The question addressed was at which biaxial strain in the (11-20) plane the strain normal to the plane of ZnS (wurtzite) attains -1.2 %, within 0.3 %. It was answered by PBEsol calculations performed with SIESTA 5.4.2. For this search, computations are limited to the settings -3, -1.5, +1.5 and +3 %.

A first calculation was made at +3 %, yielding -2.4 %.

So far the result is too low. It is known that a crystal that is stretched in a plane usually gets thinner across it. Accordingly, +1.5 % is chosen as the next setting, and -1.2 % is obtained.

The target of -1.2 % is thus met within the tolerance, and the search is ended after two runs.